A search among crystals of three elements for a given formation energy

Which of 13 crystals of three elements has a formation energy of -0.78 eV/atom, to within 0.10 eV/atom? To answer this, candidates are calculated one after another with PBEsol, using VASP.

The candidates and their mean nearest-neighbour distances, as known from earlier calculations, are summarised below.

| candidate | mean nearest-neighbour distance (Å) |
|---|---|
| AlSi2O6 (C222) | 1.626 |
| Cd4TeSe3 (Pm-3m) | 2.869 |
| Zn2CdTe3 (C222) | 2.690 |
| ZrHfO4 (Cm) | 1.994 |
| PtWTe4 (P-3m1) | 2.705 |
| GeSnO4 (P312) | 1.787 |
| CdHg4S5 (Imm2) | 2.541 |
| Si3Sn3Pb4 (Cm) | 2.622 |
| La2Br3F3 (P-6) | 2.697 |
| Pr2Ta2O9 (C2/m) | 2.034 |
| Ba2In2O5 (Ima2) | 2.210 |
| MnCoP (Pnma) | 2.230 |
| YZr3B8 (P6/mmm) | 2.061 |

Earlier results for crystals of three elements show that those with a larger mean nearest-neighbour distance mostly have a higher formation energy, and this guides the choice of candidates. The first candidate is AlSi2O6, whose formation energy comes out as -2.61 eV/atom. The last result is too low, so a crystal with a larger mean nearest-neighbour distance was taken next: Ba2In2O5, with a mean nearest-neighbour distance of 2.210 Å. It gave -2.13 eV/atom. The result lies below the target. Accordingly, Si3Sn3Pb4 was selected, whose mean nearest-neighbour distance of 2.622 Å is larger. Its calculation yielded 0.26 eV/atom. A straight line through the last two results places the target at a mean nearest-neighbour distance of about 2.443 Å. Of the remaining candidates, CdHg4S5 comes nearest, at 2.541 Å, and it gave -0.26 eV/atom. As the value is too high, the search moved to a smaller mean nearest-neighbour distance, taking MnCoP (2.230 Å). The outcome was -0.72 eV/atom. As this agrees with the target of -0.78 eV/atom, the crystal in question is the one sought, found after five runs.